Finding the pressure that gives NaLiMg2F6 (Amm2) its target mean nearest-neighbour distance

At which pressure does the mean nearest-neighbour distance of NaLiMg2F6 (Amm2) hit 1.994 Å, within 0.002 Å? We find out by running PET-OMat-S+D3(BJ) calculations in UPET 0.3.1. The settings available for runs are 0, 2.5, 5 and 10 GPa, and only those.

At 0 GPa, the first result is 2.020 Å. So far the result is too high. We know that pressure usually brings the atoms closer together, so that points to 2.5 GPa as the next setting. It gives 2.007 Å. A linear estimate from the last two points puts the target near 5.0 GPa, so we run the closest setting, 5 GPa, and get 1.995 Å. That is inside the tolerance, so the search stops here after three runs.

For reference, here are all the runs described above, in the order they were made:

| pressure (GPa) | mean nearest-neighbour distance (Å) |
|---|---|
| 0 | 2.020 |
| 2.5 | 2.007 |
| 5 | 1.995 |